# Searching among crystals of space group I-4m2 for a given mean nearest-neighbour distance

Calculations with PET-OMAD-S in UPET 0.3.1 are used to find which of 10 crystals of space group I-4m2 has a mean nearest-neighbour distance of 2.64 Å, within 0.04 Å. They are made for one candidate at a time.

What we know in advance is the mean atomic mass of each candidate, shown in the table below.

| candidate | mean atomic mass (u) |
|---|---|
| AlGa2In2N5 | 47 |
| Mg2CdHg2Te5 | 120 |
| Cd5Te2SeS2 | 96 |
| MgCd4Te3Se2 | 101 |
| Si9Ge | 33 |
| TiSi2C3 | 23 |
| VInO4 | 38 |
| SnBi2Te4 | 150 |
| InSi | 71 |
| Al2Ga3Sb5 | 87 |

The choice is guided by what earlier results show for crystals of space group I-4m2: a higher mean atomic mass usually comes with a larger mean nearest-neighbour distance.

First we calculate SnBi2Te4, which gives 3.07 Å. Since the value is too high, the next candidate is MgCd4Te3Se2, with a lower mean atomic mass of 101 u. Its result is 2.71 Å. By a linear estimate the target should lie at a mean atomic mass of about 91 u. No remaining candidate is closer than Al2Ga3Sb5, at 87 u, and its result is 2.65 Å. Since the result is within the tolerance, the search has found its crystal.